## The refractive index at 589 nm with excitons of crystals that contain magnesium and how to select by it

In this exercise we search among 13 crystals that contain magnesium for one whose refractive index at 589 nm with excitons is 1.80 within 0.04. Each candidate is calculated in turn with HSE06+BSE in VASP 6.6.1. The calculations were done on structures relaxed beforehand with a separate method, r2SCAN.

The table below gives the mean atomic mass of each candidate, which is known in advance.

```
candidate,structure,mean atomic mass (u)
MgIn2O4,spinel,45
MgTe,zinc blende,76
Mg2SeS,R-3m,40
SrMgC4,Cmmm,27
Mg3ZnO4,P-43m,25
MgO,P4_2/mnm,20
Mg4SeO3,Pm-3m,28
Mg2GeSnO6,R3,34
MgTe,wurtzite,76
Mg2SeS,P3m1,40
Mg2PN3,Cmc2_1,20
MgSnO3,R-3,38
Mg2TeSe,I-42d,64
```

The search is guided by a trend seen in earlier results for crystals that contain magnesium. In these, the ones with a higher mean atomic mass mostly have a higher refractive index at 589 nm with excitons as well.

We start with Mg2SeS (R-3m), for which the calculation gives 2.65.

We are above the target and therefore move to a lower mean atomic mass. For MgO, at 20 u, we find 1.78.

The result meets the condition, so this is the crystal sought, found after two runs.